# Finding the pressure that gives Al4C3 (R-3m) a chosen elastic constant C33

Let's find the pressure at which the elastic constant C33 of Al4C3 (R-3m) hits 464.4 GPa, within 6.0 GPa. We use VASP with PBEsol for each run. Keep in mind that runs are possible only at 0, 5, 10, 15 and 20 GPa, and at no other setting.

Starting at 0 GPa, we get 371.2 GPa. Starting at the edge of the available settings gave a value below what we want. Nothing lies past that edge, so the search can only continue inward, with 10 GPa. That run gives 436.7 GPa.

A straight line through the last two runs reaches the target at about 14.2 GPa. The nearest setting we can use is 15 GPa, and it gives 466.8 GPa. This result is close enough to the target of 464.4 GPa, which ends the search.